Search over pressure for a target band gap in ZnGa4CdO8 (F-43m)

The question was at which pressure the band gap of ZnGa4CdO8 (F-43m) reaches 2.05 eV, within 0.03 eV. We answered it with PBEsol calculations in VASP 6.6.1. Only the settings 0, 5, 10 and 20 GPa were available for the runs.

We started at 0 GPa, which gave 1.98 eV. After the first run at the end of the range gave too low a value, the only settings left were on one side of it. We ran 5 GPa next. The result was 2.13 eV. The search ended without a match. The target of 2.05 eV lay between the results for 0 GPa and 5 GPa, which are adjacent settings, yet both missed the tolerance. 0 GPa came closest at 1.98 eV. Linear interpolation put the target at about 2.3 GPa.